At which biaxial strain in the (001) plane does the density of states near the Fermi level of Mn6FeNi7 (P4/mmm) reach 0.814 states/eV per atom, within 0.004 states/eV per atom? This is determined by calculations with PBE in VASP. No settings other than -4.5, -3, -1.5 and 0 % were considered in the calculations.

The search is started at 0 %, where 0.853 states/eV per atom is obtained. The extreme setting used first gave too high a value. Consequently, only the settings on one side were left to be tried, and the run with −1.5 % followed, yielding 0.852 states/eV per atom. The direction of the last step was correct, but the step was too small. A run at −3 %, further in the same direction, gives 0.812 states/eV per atom. This value lies within the tolerance, so the search was concluded after three runs.